**Locating a desired electron affinity among sheets that contain sulfur**

To find which of 8 sheets that contain sulfur has an electron affinity of 5.931 eV within 0.040 eV, I calculated the candidates one by one using CP2K at the PBE level. The structures used here had previously been relaxed with PBE+D3(BJ). For each candidate, the band gap was already available from earlier calculations. These values are as follows.

```
candidate	form	band gap (eV)
WS2	parallel, S over S	1.703
Sb2S3	single layer	1.171
NbMoS4	single layer	0.000
ZrHf2SeS5	single layer	0.972
WS3	3 layers	1.060
ZrHf3Se4S4	single layer	0.652
ZrHfS4	2 layers	1.055
MoS2	3 layers	1.028
```

In earlier results for sheets that contain sulfur, those with a larger band gap mostly had a smaller electron affinity. I relied on this when choosing the next candidate.

1. A first calculation for MoS2 gave 4.311 eV.
2. As the result was below the target, the next candidate needed a smaller band gap. ZrHf3Se4S4, with 0.652 eV, gave 5.178 eV.
3. To bring the value up, I chose NbMoS4, whose band gap is smaller at 0.000 eV. Its result was 5.910 eV.

With this result inside the tolerance, this crystal is the one sought, found after three runs.